**Finding a match for a given elastic constant C12 in crystals of space group Pa-3**

Task: find which of 10 crystals of space group Pa-3 has an elastic constant C12 of 121.14 GPa, within 1.00 GPa. The elastic constant C12 is calculated for one candidate at a time, with PBE in GPAW. From earlier calculations, the mean nearest-neighbour distance of every candidate is known. It is listed below.

| candidate | mean nearest-neighbour distance (Å) |
|---|---|
| PdAs2 | 2.48 |
| AlAs | 2.44 |
| ZnS2 | 2.24 |
| PtAs2 | 2.48 |
| SnO2 | 2.11 |
| GaAs | 2.46 |
| RuTe2 | 2.67 |
| RuS2 | 2.27 |
| InAs | 2.65 |
| RuSe2 | 2.49 |

Earlier results on crystals of space group Pa-3 are used here. In that group, the elastic constant C12 is mostly lower where the mean nearest-neighbour distance is larger.

The first run is on RuTe2. It gives 47.35 GPa.

The result is below target. We move to a smaller mean nearest-neighbour distance and pick SnO2 (2.11 Å). Result: 121.79 GPa.

This is the crystal in question, and the search is done.